This entry records a search for the biaxial strain in the (0001) plane at which BP (wurtzite) has a mean nearest-neighbour distance of 1.993 Å, to within 0.001 Å. All runs use GFN1-xTB in tblite 0.8.0. No settings other than -1, -0.5, 0, +0.5 and +1 % could be computed in this series.

At −0.5 %, the result was 1.972 Å. The present result is too low, and because stretching a crystal usually moves its atoms apart, the appropriate side of the range is clear. The next run, at 0 %, returned 1.979 Å. According to a linear estimate based on the last two runs, the target lies at about +1.00 %. The nearest possible setting is +1 %, and it gave 1.993 Å. This result falls within the accepted tolerance around the target of 1.993 Å. No further setting was tested.